# Finding the biaxial strain in the (0001) plane that gives TaNbC2 (P-6m2) its target volume per atom

Task for TaNbC2 (P-6m2): tune the biaxial strain in the (0001) plane until the volume per atom hits 11.326 Å³, within 0.020 Å³. All runs use PBE in CP2K 2026.2. The setup allows runs at -2.4, -1.6, -0.8 and 0 % and at no other settings.

The run at 0 % gives 11.623 Å³.

The value so far is too high. Since stretching a crystal usually gives it more volume, the next run moves to -0.8 %, which gives 11.469 Å³.

Drawing a straight line through the last two points puts the target near -1.54 %. At -1.6 %, the nearest option, we obtain 11.322 Å³.

That lies close enough to 11.326 Å³, and the search ends after three runs.